This search covers 11 films with (11-20) faces. The target ionisation energy is 5.0 eV, with a tolerance of 0.1 eV. One candidate at a time is calculated with PBEsol, using the unnamed code.

We already have the band gap of each candidate from earlier calculations. The values are as follows.

| candidate | crystal structure | film | band gap (eV) |
|---|---|---|---|
| NaAuSe(11-20) | P6_3/mmc | 4.4 Å | 0.5 |
| Zn2CdHgS4(11-20) | P3m1 | 9.8 Å | 1.5 |
| SrTa2O6(11-20) | P-31m | 5.3 Å | 4.4 |
| Cd3SeS2(11-20) | P-3m1 | 3.9 Å | 1.0 |
| In4As2PN(11-20) | R3m | 6.1 Å | 0.5 |
| Sc2AlInN4(11-20) | R-3m | 4.7 Å | 0.4 |
| In5Sb2P3(11-20) | R3m | 6.5 Å | 0.4 |
| ZnSe(11-20) | wurtzite | 8.0 Å | 2.2 |
| CdPb3Te4(11-20) | R-3m | 6.7 Å | 0.3 |
| CdGeAsP(11-20) | R3m | 4.1 Å | 1.1 |
| MgZnO2(11-20) | R3m | 6.5 Å | 1.9 |

We use a rule from earlier results for films with (11-20) faces. In these crystals, the ionisation energy mostly rises with the band gap. So a larger band gap points to a higher ionisation energy. ZnSe(11-20) is the first candidate. It gives an ionisation energy of 5.9 eV. The result is too high. The search moves to a smaller band gap. The next candidate is Cd3SeS2(11-20), at 1.0 eV. It yields 5.3 eV. The value is too high. We therefore choose a crystal with a smaller band gap. That crystal is In4As2PN(11-20), with 0.5 eV. It gives 5.0 eV. This crystal meets the target within the tolerance. No further candidates are needed.